Search for the biaxial strain in the (0001) plane that gives FeNi (R-3m) the wanted volume per atom

Calculations with PBEsol (GPAW 26.7.0) were used to establish which biaxial strain in the (0001) plane brings the volume per atom of FeNi (R-3m) to 10.929 Å³, with a tolerance of 0.010 Å³. At 0, +0.5, +1 and +1.5 %, and at no other setting, runs could be performed.

Starting at +1 %, the calculation yields 11.005 Å³.

So far the result is too high, and stretching a crystal usually gives it more volume. The search therefore moves to +0.5 %, where the value is 10.924 Å³.

That is close enough to 10.929 Å³, and the search concludes after two runs.